Among 11 crystals that contain zirconium, we look for an elastic constant C44 of 81.48 GPa, within 5.00 GPa. Calculations with PET-OMat-S in UPET handle one candidate at a time. For each candidate, the volume per atom comes from earlier calculations. They are listed below.

| candidate | structure | volume per atom (Å³) |
|---|---|---|
| Zr3Ti2Ge3 | P6_3/mcm | 18.27 |
| Zr4AlInC2 | P-6m2 | 17.95 |
| ZrO2 | rutile | 13.08 |
| ZrHfTi4N6 | P3m1 | 10.41 |
| Zr2WN3 | P-3m1 | 11.42 |
| ZrAl2 | cubic Laves | 17.75 |
| ZrTa6C7 | R-3m | 11.45 |
| LaZrTaO6 | P312 | 14.66 |
| ZrTiSi | P-62m | 17.67 |
| Ba2Zr2Ge3O12 | R-3 | 12.77 |
| ZrHf4N5 | R-3m | 11.75 |

Past calculations on crystals that contain zirconium point to a trend. A larger volume per atom mostly comes with a lower elastic constant C44. This guides the choice of candidates. We start with Zr3Ti2Ge3. The calculation gives 65.98 GPa. The result falls short. We turn to a crystal with a smaller volume per atom: ZrTiSi, at 17.67 Å³. Its result is 91.01 GPa. By a linear estimate, the target sits at a volume per atom of about 17.90 Å³. The best match left is Zr4AlInC2, whose volume per atom is 17.95 Å³. The calculation gives 70.21 GPa. This is below the target. A candidate with a smaller volume per atom should help, and ZrAl2 has one, at 17.75 Å³. Its result is 80.23 GPa. That result is close enough to the target of 81.48 GPa. The search ends with this crystal.